Which of 9 crystals of space group P2_1/m has a formation energy of -2.0290 eV/atom, within 0.1000 eV/atom? Calculations with r2SCAN in the unnamed code answer this, one candidate at a time. Previous calculations have already established the mean nearest-neighbour distance of the candidates, and these values are listed here.

| candidate | mean nearest-neighbour distance (Å) |
|---|---|
| MgSnO2 | 2.030 |
| AgMo | 2.645 |
| YSc2N3 | 2.260 |
| SrSO3 | 1.752 |
| GeSn2As4 | 2.539 |
| Ti2NiIrSi2 | 2.418 |
| BaSO3 | 1.786 |
| SrAgBiSe3 | 2.860 |
| BaTiO3 | 1.976 |

Previous calculations on crystals of space group P2_1/m indicate that the formation energy is mostly higher where the mean nearest-neighbour distance is larger. This relation, limited to crystals of space group P2_1/m, is used to choose the next candidate.

1. The search starts with BaSO3, and the result is -2.3723 eV/atom.
2. The value is below the target, and the next candidate is therefore BaTiO3, whose mean nearest-neighbour distance of 1.976 Å is larger. Its result is -3.3357 eV/atom.
3. Contrary to the rule of thumb, BaTiO3 takes the result further from the target, which shows that the mean nearest-neighbour distance is not the only factor at work. We continue the search all the same. Being too low, this points towards a larger mean nearest-neighbour distance. The candidate Ti2NiIrSi2, with a mean nearest-neighbour distance of 2.418 Å, gives -0.9483 eV/atom.
4. A straight line through the last two results puts the target at a mean nearest-neighbour distance of about 2.218 Å. Of the candidates left, YSc2N3 comes nearest, with 2.260 Å, and it gives -2.0707 eV/atom.

With this value inside the tolerance, the crystal in question has been found.